There are 15 crystals of space group Imma to choose from, and the aim is a formation energy of −3.040 eV/atom, within 0.080 eV/atom. Each candidate's formation energy is computed separately at the PBEsol level in Quantum ESPRESSO.

Previous calculations provide the volume per atom for all of the candidates. These values are given below.

```
candidate  volume per atom (Å³)
Ca3GeO                    20.40
MgAl2O4                    9.37
MgZnGeO4                  10.22
LaZn2                     21.02
TiMoN                     11.79
ZrNbN2                    11.13
HfVRe                     16.22
K2Li2SeS                  22.27
HfNbN2                    10.93
TiRu                      14.26
BaGe2SnO7                 11.77
SrSnO3                    13.25
ZnAlGaO4                   9.93
TiNbN2                     9.92
HfVMn                     14.58
```

Among crystals of space group Imma, a larger volume per atom has generally gone together with a higher formation energy in earlier results. The search makes use of this. Starting with SrSnO3, one obtains a formation energy of −2.330 eV/atom. Being too high, the result points towards a smaller volume per atom. The choice falls on MgAl2O4 (9.37 Å³), which gives −3.008 eV/atom. This is the crystal that was looked for, and no further candidates need be examined.